The ionisation energy is to be calculated, candidate by candidate, for 10 films that contain barium until one matches 4.32 eV within 0.10 eV. All runs use r2SCAN in VASP. Prior relaxation of the structures used PBE.

The table lists the band gap for every candidate, taken from previous calculations.

```
candidate        crystal structure                     film  band gap (eV)
Ba2CaMoO6(110)               Fm-3m                    9.0 Å          2.209
BaMgC2O6(11-20)               R-3m                    5.1 Å          4.623
Ba2YTaO6(110)                Fm-3m                    9.0 Å          2.712
BaF2(111)                 fluorite                   18.0 Å          6.850
BaSeS(010)                      Cc                    9.8 Å          1.537
BaZnPF(100)                 P4/nmm                    6.3 Å          1.045
BaI2(010)                     Pnma                    8.2 Å          4.167
BaAg2SnSe4(001)               I222                   12.9 Å          0.920
Ba2Sr3O5(001)                    –  13 Å, Ba at the surface          1.616
BaSe(110)                rock salt                    9.4 Å          2.339
```

Among films that contain barium, previous calculations indicate that those with a larger band gap tend to have a higher ionisation energy. The search uses this trend.

1. We start with Ba2YTaO6(110), which gives 5.49 eV.
2. To lower the result, the search moves to a smaller band gap with BaZnPF(100) (1.045 eV), which gives 3.85 eV.
3. The last two results, joined by a straight line, point to a band gap of roughly 1.523 eV. BaSeS(010), with 1.537 eV, is nearest among those left and returns 4.54 eV.

The search ends without a match. The results so far and the guiding rule place the wanted crystal at a band gap between 1.045 eV and 1.537 eV, yet no untried candidate lies in that interval. The closest result, 4.54 eV, belongs to BaSeS(010).